This search asks which of 11 crystals of space group C222 that contain phosphorus has a band gap of 0.34 eV, within 0.07 eV. We calculate the band gap with r2SCAN in VASP 6.6.1, one candidate at a time. From earlier calculations, the volume per atom of every candidate is known:

| candidate | volume per atom (Å³) |
|---|---|
| Al4Cu2AsPSe4 | 21.602 |
| Ga4B2SbAsP4 | 18.710 |
| Al6AsP5 | 20.856 |
| Al5InP6 | 21.248 |
| AlGa2In2P5 | 22.390 |
| Al2B4P5N | 13.012 |
| In3As2P | 27.542 |
| AlIn4BBi4P2 | 29.749 |
| In4Cu2AsPSe4 | 25.438 |
| Ga6SbAsP4 | 21.927 |
| AlGaIn4Bi4P2 | 31.776 |

Among crystals of space group C222 that contain phosphorus, a larger volume per atom mostly goes with a smaller band gap, according to earlier results. The search uses this to pick candidates.

For Al2B4P5N, the first candidate, the calculation yields 0.65 eV. The result exceeds the target. We pick Ga4B2SbAsP4, with a larger volume per atom of 18.710 Å³, and obtain 0.38 eV. With this result inside the tolerance, the search is complete.